How the biaxial strain in the (001) plane can be chosen to give TiTaVSi6 (P2) a set volume per atom

Our aim is to find the biaxial strain in the (001) plane at which TiTaVSi6 (P2) has a volume per atom of 13.4 Å³, within 0.1 Å³. To this end we carry out a series of r2SCAN calculations in VASP 6.6.1. The calculations, however, can be carried out only at -3, -2, -1 and 0 %, so any answer has to come from among these settings.

At 0 %, the first calculation gives a value of 13.7 Å³. So far the result is too high. Physics tells us that stretching a crystal usually gives it more volume, and following that hint we move to −2 %, where the value comes out at 13.2 Å³.

Fitting a straight line to the last two points, we expect the target at about −1.2 %, so the next run is at −1 %, the nearest available setting. It yields 13.4 Å³. Since this is within the tolerance of the target, the search ends at this point.